At which biaxial strain in the (010) plane does HfWO5 (Pmn2_1) attain a density of 7.122 g/cm³, within a tolerance of 0.020 g/cm³? Calculations with PBE in VASP 6.6.1 are used to answer this. Runs can be carried out at -2, -1, 0, +1 and +2 % only.

The first run, at -2 %, gives 7.447 g/cm³. At this stage the result is too high. It is known that stretching a crystal usually lowers its density. The search therefore moves to 0 %, where the calculated value is 7.223 g/cm³. On a linear estimate from the last two runs, the target lies near +0.9 %. The closest setting available is +1 %, and the result there is 7.116 g/cm³. This value agrees with the target of 7.122 g/cm³ within the tolerance, so no further run is required.